The share of Ge replaced by C at which Si3Ge2Sn (Cm) reaches a target mean nearest-neighbour distance

For Si3Ge2Sn (Cm), we search for the share of Ge replaced by C that gives a mean nearest-neighbour distance of 1.941 Å within 0.030 Å. The calculations use PBEsol in the unnamed code. Only the settings 0, 25, 50, 75 and 100 % are open to calculation.

The search begins at 50 %, where the result is 2.042 Å.
The value is too high. With only one run we cannot tell the direction, so we try 75 % as well and obtain 1.932 Å.
This is close enough to the target of 1.941 Å, which ends the search after two runs.
The runs, interpolated, give about 73.0 % for exactly 1.941 Å.